# Screening films that contain cobalt for a target net spin moment per atom

The goal was to identify which of 13 films that contain cobalt has a net spin moment per atom of 1.218 μB to within 0.060 μB. For this purpose, the net spin moment per atom was calculated with PBEsol in GPAW 26.7.0, one candidate after another.

The candidates and their density of states near the Fermi level, taken from earlier calculations, are summarised in the following table.

| candidate | crystal structure | film | DOS within 0.2 eV of the Fermi level (states/eV per atom) |
|---|---|---|---|
| CoRuSiGe(100) | P2_1 | 4.6 Å | 0.97 |
| HfCo(110) | CsCl type | 8.8 Å | 0.68 |
| Fe2Co3(001) | C2/m | 7.9 Å | 1.09 |
| Al2Co(11-20) | P-3m1 | 6.9 Å | 0.81 |
| ZrGaCo2(110) | Heusler | 4.2 Å | 0.68 |
| CoRh(11-20) | WC type | 9.2 Å | 1.38 |
| TiCoO3(0001) | R-3 | 18.4 Å | 0.68 |
| Co2Ge(010) | Pnma | 3.8 Å | 0.95 |
| FeCo2Pd2(100) | C2/m | 10.9 Å | 1.02 |
| FeCo2Si(110) | Heusler | 3.9 Å | 0.81 |
| CoRuSi2(001) | P2_1 | 9.1 Å | 0.47 |
| Co3Cu(001) | – | 8 Å, Cu at the surface | 1.11 |
| CoSi(110) | CsCl type | 5.8 Å | 0.61 |

The choice of candidates was guided by earlier results for films that contain cobalt, in which a higher density of states near the Fermi level mostly goes together with a larger net spin moment per atom. The initial calculation, for Al2Co(11-20), gives 0.267 μB. This is below the target, so we turned to a crystal with a higher density of states near the Fermi level, namely Co3Cu(001) (1.11 states/eV per atom), which gives 1.228 μB. Its value matches the target of 1.218 μB within the tolerance, so this is the crystal that was sought.